The goal was to identify which of 9 crystals that contain zinc has a band gap of 1.56 eV to within 0.05 eV. For this purpose, the band gap was calculated with HSE03 in VASP 6.6.1, one candidate after another. The structures entering the calculations were taken from an earlier relaxation with PBEsol. Each candidate's mean atomic mass was known beforehand and is given in the table below.

| candidate | mean atomic mass (u) |
|---|---|
| ZnGaInSe4 (I-4) | 80.83 |
| ZnSiO3 (Ibam) | 28.29 |
| Zn2HgTe2Se (I-4m2) | 110.92 |
| ZnCdTe2 (R3m) | 108.25 |
| K4ZnAsP (R3m) | 46.81 |
| Zn3As2 (Pn-3m) | 69.20 |
| MgZnTe2 (P3m1) | 86.22 |
| ZnO (wurtzite) | 40.69 |
| ZnP2 (I4_122) | 42.44 |

Among crystals that contain zinc, earlier results indicate that a higher mean atomic mass is mostly accompanied by a smaller band gap. This relation was used to select the next candidate.

The first candidate, ZnO, gives a band gap of 2.25 eV. As the value lies above the target, the search continued with K4ZnAsP, which has a higher mean atomic mass of 46.81 u and gives 1.39 eV. A straight line through the last two results puts the target at a mean atomic mass of about 45.60 u. Of those left, ZnP2 comes nearest (42.44 u), and it gives 1.55 eV. With agreement within the tolerance, this crystal is the one sought, found after three runs.